Which of 16 crystals that contain nitrogen has a minimum direct gap of 3.5 eV, within 0.1 eV? To find out, we run revPBE calculations in FLEUR, one candidate per run. For the structures, we used ones already relaxed with PBEsol, a separate method from the one used here. Already known for each candidate is its mean atomic mass, shown below.

```
candidate  structure  mean atomic mass (u)
AlN         P6_3/mmc                    20
Ge3N4          Fd-3m                    39
YScN2            R3m                    40
ScInN2          R-3m                    47
GaInN2           R3m                    53
Sc3Al2N5        C2/m                    26
Ga3AlN4         P3m1                    37
Sc4AlInN6         Pm                    34
BN          wurtzite                    12
Si3N4          Fd-3m                    20
Sc3GaN4         C2/m                    33
Mg4HfN4        P-43m                    37
AlN         wurtzite                    20
Mg4SnN4        P-43m                    30
Al2GaInN4     P4/mmm                    37
CaZn2N2        P-3m1                    40
```

Earlier results for crystals that contain nitrogen show that those with a higher mean atomic mass mostly have a smaller minimum direct gap, so we use that to choose.

The first candidate is Al2GaInN4, and it gives 2.4 eV.

This undershoots. The search turns to Mg4SnN4, whose mean atomic mass is lower at 30 u. The result is 0.9 eV.

So Mg4SnN4 is a step the wrong way, which tells us there's more to this than the mean atomic mass. Since the value is too low, we try AlN (P6_3/mmc), whose mean atomic mass is lower at 20 u. The result is 3.5 eV.

So this is the crystal we were looking for.